**Searching crystals that contain sulfur for a target band gap**

The question is which of 13 crystals that contain sulfur has a band gap of 2.62 eV, within 0.09 eV. The band gap is calculated with LDA in CP2K, one candidate at a time. The crystal structures had been relaxed beforehand with r2SCAN.

For all candidates, the mean atomic mass is available beforehand:

| candidate | structure | mean atomic mass (u) |
|---|---|---|
| GaInS3 | C2/m | 56.14 |
| MgZn4S2O3 | Cm | 39.79 |
| Hg6Te5S | P-4m2 | 156.13 |
| Zn4TeSe2S | Pmm2 | 72.39 |
| Cu2SnS3 | Cm | 57.00 |
| MgCdS2 | R3m | 50.21 |
| Hg5Se2S3 | Cm | 125.71 |
| Zn4TeSe2S | I-42m | 72.39 |
| MgCdS2 | P3m1 | 50.21 |
| Hg3Te2S | P-3m1 | 148.17 |
| MgZn4S5 | Imm2 | 44.61 |
| Mg6TeS5 | C2 | 36.14 |
| Mg5SeS4 | Imm2 | 32.87 |

The choice is guided by earlier results for crystals that contain sulfur: in these, a higher mean atomic mass mostly comes with a smaller band gap. Calculation starts with GaInS3, whose band gap comes out at 0.36 eV. With the result below the target, the search moves to a lower mean atomic mass and takes Mg5SeS4 (32.87 u), which gives 2.56 eV. This is the crystal sought, and the search ends.